Tuning the density of GaN (wurtzite) by pressure

The aim of this series is to determine at which pressure the density of GaN (wurtzite) reaches 6.419 g/cm³, within 0.020 g/cm³. Calculations with Tersoff in LAMMPS 22 Jul 2025 are used to answer this. Runs are possible at 0, 4, 8 and 12 GPa and at no other settings.

The initial run was made at 0 GPa and produced 6.109 g/cm³.

It is established that pressure raises the density. Given that the value so far is too low, the next setting to examine is 4 GPa, and its result is 6.223 g/cm³.

A straight line through the last two runs reaches the target at about 10.9 GPa. The nearest available setting is 12 GPa, which gave 6.430 g/cm³.

The result is within the tolerance, so no further runs are required.

For reference, all runs reported so far are summarised in the table below, in order of execution.

\begin{tabular}{lr}
\hline
pressure (GPa) & density (g/cm³) \\
\hline
0 & 6.109 \\
4 & 6.223 \\
12 & 6.430 \\
\hline
\end{tabular}